Which of 9 films that contain selenium has an electron affinity of 4.086 eV, within 0.060 eV? Candidates are calculated one by one with PBE in GPAW 26.7.0. Earlier calculations supply band gap for all candidates, listed below.

```
candidate	crystal structure	film	band gap (eV)
Cd5Se2S3(010)	Cm	4.3 Å	2.00
CdHgTeSe(11-20)	P3m1	9.1 Å	1.14
SnPbSe2(100)	P4/nmm	8.7 Å	0.83
Pb2SeS(100)	Pmmn	4.3 Å	1.65
CdSe(11-20)	NiAs type	4.1 Å	1.26
InCuSeS(010)	Cc	4.0 Å	1.37
CdPbTeSe(11-20)	R3m	6.5 Å	1.62
NaCr2HgSe4(11-20)	–	8 Å, Hg at the surface	0.17
GeSnTeSe(11-20)	R3m	19.1 Å	0.51
```

The choice follows a trend seen before in films that contain selenium. A larger band gap there mostly means a smaller electron affinity. Run 1, Pb2SeS(100): 3.173 eV. This lies below the target. A crystal with a smaller band gap is tried next: SnPbSe2(100), at 0.83 eV. The result is 3.638 eV. Result too low. Next candidate GeSnTeSe(11-20), band gap 0.51 eV, smaller than before. Result 4.127 eV. This crystal meets the target within tolerance. The search stops here.